The aim is to find the pressure that brings the volume per atom of ZrPbS (P4/nmm) to 22.25 Å³, to within 0.02 Å³. Calculations use PBE in SIESTA 5.4.2. The available settings are 0, 0.5, 1 and 1.5 GPa, and runs are limited to these.

Starting at 0 GPa, the calculation yields 22.62 Å³. The value so far is too high. Since pressure lowers the volume per atom, the next run uses 1 GPa, which gives 22.36 Å³. Linearly, the last two runs point to about 1.42 GPa. Running at 1.5 GPa, the nearest available, yields 22.24 Å³. That is close enough to the target of 22.25 Å³, and the search stops here.

Below is every run from this study, in chronological order.

| pressure (GPa) | volume per atom (Å³) |
|---|---|
| 0 | 22.62 |
| 1 | 22.36 |
| 1.5 | 22.24 |